Searching films with (11-20) faces that contain sulfur for a wanted value of ionisation energy

We searched among 10 films with (11-20) faces that contain sulfur for one with an ionisation energy of 7.172 eV, within 0.090 eV, calculating the ionisation energy of one candidate at a time with HSE06@PBE in GPAW 26.7.0. All crystal structures had been relaxed beforehand with LDA.

Before the search, we gathered the band gap of each candidate from earlier calculations:

\begin{tabular}{lrrr}
\hline
candidate & crystal structure & film & band gap (eV) \\
\hline
Zn2SeS(11-20) & P3m1 & 7.7 Å & 3.6 \\
MgHgS2(11-20) & R3m & 4.1 Å & 3.6 \\
Zr2SN2(11-20) & P6\_3/mmc & 7.1 Å & 2.7 \\
MgCdS2(11-20) & P3m1 & 4.0 Å & 4.0 \\
Pb3TeSeS(11-20) & P3m1 & 6.4 Å & 0.8 \\
Zn4SeS3(11-20) & P3m1 & 7.6 Å & 3.7 \\
Mg2SeS(11-20) & R3m & 6.1 Å & 3.8 \\
MgSnSeS(11-20) & R3m & 7.8 Å & 1.9 \\
MgSnTeS(11-20) & R3m & 18.3 Å & 0.8 \\
Pb2SeS(11-20) & R3m & 8.4 Å & 1.7 \\
\hline
\end{tabular}

Among films with (11-20) faces that contain sulfur, earlier results showed that the ionisation energy was mostly higher where the band gap was larger. The search followed this trend.

1. The search started with MgSnTeS(11-20). Its ionisation energy was 4.256 eV.
2. The last value fell short of the target, so MgCdS2(11-20), with its larger band gap of 4.0 eV, was calculated next, giving 7.136 eV.

This crystal met the target within the tolerance, and the search ended after two runs.